### Which of the crystals that contain germanium has the wanted minimum direct gap

Here I look among 12 crystals that contain germanium for one with a minimum direct gap of 2.258 eV within 0.090 eV, calculating each candidate in turn with PBEsol in GPAW.

From earlier calculations, the candidates have the following mean nearest-neighbour distances.

```
candidate   structure  mean nearest-neighbour distance (Å)
Si2Ge3Sn         C222                               2.4512
Tl6SiGeF14       Cmmm                               2.1482
Ge2SiN4         I-42d                               1.7793
GeSnO4           P321                               1.8275
ZrSi2GeO8        Imm2                               1.8127
ZrTiGe2O8        Pmm2                               1.8850
MgTiAu2Ge2        R3m                               2.6134
Hf2SiGeO8        P2/m                               1.8968
Si5Ge           I-4m2                               2.3654
TiGeO3            R-3                               1.9212
ZrGe2N4           R3m                               1.9818
Ge2SiN4          Imma                               1.9019
```

Among crystals that contain germanium, a larger mean nearest-neighbour distance has mostly gone with a smaller minimum direct gap in earlier results, and this guides my choice.

I begin with Ge2SiN4 (I-42d) and get a minimum direct gap of 2.552 eV.

The value is too high, so the next candidate is ZrTiGe2O8, with a larger mean nearest-neighbour distance of 1.8850 Å. It yields 2.072 eV.

The straight line through the last two results crosses the target at a mean nearest-neighbour distance of about 1.8440 Å. I therefore calculate GeSnO4 (1.8275 Å), which gives 2.295 eV.

With this I have found the crystal for the target of 2.258 eV after three runs.